This section seeks, among 11 crystals of four elements, a crystal whose Debye temperature equals 482.7 K to within 10.0 K, with each candidate calculated in turn using PET-OMat-S as implemented in UPET. The mean atomic mass of each candidate is already known and is listed in the table below.

<table>
<tr><th>candidate</th><th>structure</th><th>mean atomic mass (u)</th></tr>
<tr><td>LiLaSb2O7</td><td>I-4m2</td><td>45.58</td></tr>
<tr><td>VMoSi2C4</td><td>P3m1</td><td>31.39</td></tr>
<tr><td>Ti2TaC2N</td><td>P-3m1</td><td>52.45</td></tr>
<tr><td>ScAl2In2N5</td><td>R3m</td><td>39.86</td></tr>
<tr><td>HfTaVC2</td><td>R3m</td><td>86.88</td></tr>
<tr><td>Li2NbBiO6</td><td>R3</td><td>41.18</td></tr>
<tr><td>Ni4CuAgSn2</td><td>R-3m</td><td>80.45</td></tr>
<tr><td>YTa3Mn3Ge6</td><td>P6mm</td><td>94.80</td></tr>
<tr><td>CoNi2Cu2Rh</td><td>Pmm2</td><td>67.72</td></tr>
<tr><td>Ni4SiGeO8</td><td>F-43m</td><td>33.11</td></tr>
<tr><td>VCo3NiMo</td><td>C2</td><td>63.73</td></tr>
</table>

The choice of candidates is guided by earlier results for crystals of four elements, in which the Debye temperature is mostly lower where the mean atomic mass is higher.

For the first candidate, Ni4CuAgSn2, the result is 221.6 K. With the value too low, the next choice is ScAl2In2N5, which has a lower mean atomic mass of 39.86 u and gives 501.8 K. A linear estimate from the two latest results gives a mean atomic mass of about 42.63 u for the target, and Li2NbBiO6, which at 41.18 u comes nearest among the remaining crystals, gives 481.4 K. This is accordingly the crystal that the search set out to find.